**Density among crystals of the Cu3Au type**

For 11 crystals of the Cu3Au type, the density is calculated successively with r2SCAN in the unnamed code until one is found with a value of 14.82 g/cm³, within 0.30 g/cm³. The following table lists the candidates together with their mean atomic mass, which is already known.

```
candidate  mean atomic mass (u)
Ni3Cu                     59.91
Ti3Au                     85.14
MgSn3                     95.11
ScAl3                     31.48
PtRu3                    124.57
CaSn3                     99.05
HfPd3                    124.44
HfAl3                     64.86
Al3In                     48.94
TiRh3                     89.15
SrSn3                    110.94
```

Prior results for crystals of the Cu3Au type suggest that the density is mostly higher where the mean atomic mass is higher, and the search makes use of this relation.

1. The first candidate is ScAl3, and its density comes out at 3.07 g/cm³.
2. The value lies below the target. The next candidate is therefore PtRu3, with a higher mean atomic mass of 124.57 u, and its calculation yields 14.88 g/cm³.

With this value the search is complete, as this crystal meets the requirement.